## Picking a crystal by transverse speed of sound among crystals of space group R-3m

The goal is a transverse speed of sound of 2.774 km/s, within 0.050 km/s. There are 15 crystals of space group R-3m to choose from, and each is calculated with EAM in LAMMPS only when needed.

For every candidate, the mean atomic mass is already available:

| candidate | mean atomic mass (u) |
|---|---|
| NiAgPt2 | 139.18 |
| CoNi2Cu2 | 60.68 |
| Co2Ni2Cu | 59.76 |
| Co3Ag2 | 78.51 |
| Ta7Ni6 | 124.52 |
| Ta3Mo2 | 146.95 |
| Co2Ni4Pd | 65.58 |
| AuPd4 | 124.53 |
| Fe2Ni5 | 57.88 |
| Ag6Au7 | 155.85 |
| AlNi | 42.84 |
| Cu4Pt | 89.85 |
| Al3Co | 34.97 |
| Zr2FeNi3 | 69.06 |
| FeNi2Pt | 92.08 |

Earlier results for crystals of space group R-3m show that those with a higher mean atomic mass mostly have a lower transverse speed of sound, and this guides the choice.

1. Starting with NiAgPt2, the result is 1.817 km/s.
2. The result is too low, so the search moves to a lower mean atomic mass. For Co3Ag2, with 78.51 u, the value is 2.271 km/s.
3. Since the result is too low, we pick a crystal with a lower mean atomic mass, namely AlNi (42.84 u), and get 3.238 km/s.
4. From a linear estimate based on the last two results, the target lies near a mean atomic mass of 59.96 u. We take Co2Ni2Cu (59.76 u) and get 2.834 km/s.
5. A straight line through the last two results puts the target at a mean atomic mass of about 62.27 u. Among the candidates left, CoNi2Cu2 comes nearest (60.68 u), and it gives 2.786 km/s.

Here the search ends, since this is the crystal we wanted.